Here's a search for the biaxial strain in the (0001) plane at which InGaZnO4 (R3m) has a density of 6.02 g/cm³ (tolerance 0.01 g/cm³). All runs are PBE, done in VASP. Keep in mind that runs are only possible at -1.6, -0.8, 0, +0.8 and +1.6 %, so the answer has to be one of those settings.

I started at 0 % and got 6.11 g/cm³. The current value is too high, and stretching a crystal usually lowers its density. That makes +0.8 % the sensible next step. It gave 6.06 g/cm³. Going by a straight line through the previous two points, the target should be near +1.44 %. At +1.6 %, the nearest setting on offer, the result is 6.02 g/cm³. That's within the tolerance, so the search is done.